The question here is which of 11 crystals of space group R3 has a density of 6.4 g/cm³, within 0.1 g/cm³. We calculate the density for one candidate at a time, using PET-OMat-S in UPET. We start from the known mean atomic mass of each candidate, listed here.

```
candidate  mean atomic mass (u)
AlGa2P3                   43.23
TiNbMn2O6                 34.66
TiMn2BiO6                 46.27
YCr2BiO6                  49.79
CoAuSn2                  123.33
AlGa3O6                   33.21
AlGa2As3                  65.20
Si11C                     26.75
Ca2VBO6                   23.79
Al9Co4Ni2                 39.73
AlGa2N3                   34.74
```

In crystals of space group R3, as earlier results show, the density is mostly higher when the mean atomic mass is higher. This served as our guide in the search.

For TiMn2BiO6, the first candidate, the calculated density is 6.2 g/cm³. Since the value is too low, the next choice is YCr2BiO6, with a higher mean atomic mass of 49.79 u. Its result is 6.4 g/cm³. This is the crystal we were looking for, so the search ends here.